**Using the biaxial strain in the (0001) plane to reach a given mean nearest-neighbour distance for GaIn2Te2Se (P3m1)**

For GaIn2Te2Se (P3m1), which biaxial strain in the (0001) plane gives a mean nearest-neighbour distance of 2.9071 Å, to within 0.0020 Å? Calculations with PET-OMAD-S, run in UPET 0.3.1, will tell us. The set of available settings is limited to -4.5, -3, -1.5 and 0 %.

At 0 %, the first calculation gives 2.9333 Å. The value so far is too high. Since stretching a crystal usually moves its atoms apart, the next setting should be −1.5 %, which gives 2.9186 Å. From a straight line through the two most recent points, the target lies near −2.7 %. At −3 %, the nearest available setting, the result is 2.9078 Å. That is within the tolerance, so the search finishes after three runs.